At which pressure does the density of NaHf2BiO6 (P4/mmm) come to 8.646 g/cm³, within 0.040 g/cm³? This is determined with r2SCAN in VASP. No settings other than 0, 5, 10 and 20 GPa were considered in the runs.

The search is started at 0 GPa, which gives 8.443 g/cm³. It is known that pressure raises the density. As the current value is too low, 10 GPa is run next and gives 8.875 g/cm³. A linear estimate from the last two runs places the target at about 4.7 GPa, so the nearest available setting, 5 GPa, is used. It gives 8.667 g/cm³. The target is thus met within the tolerance after three runs.